**AlGa5As4P2 (R3): reaching a target lattice parameter c by varying the pressure**

Search for AlGa5As4P2 (R3): at what pressure is the lattice parameter c equal to 19.349 Å, within 0.020 Å? Each run is a GFN1-xTB calculation in tblite 0.8.0. Runs are available only at 0, 2, 4 and 6 GPa.

The search starts at 0 GPa. The result is 19.838 Å.

The value is too high, and pressure usually shortens the lattice parameters. So 4 GPa comes next. It gives 19.479 Å.

A straight line through the two latest runs meets the target at about 5.4 GPa. At 6 GPa, the nearest setting, the run gives 19.339 Å.

The run at 6 GPa gives 19.339 Å, which meets the target. Total: three runs.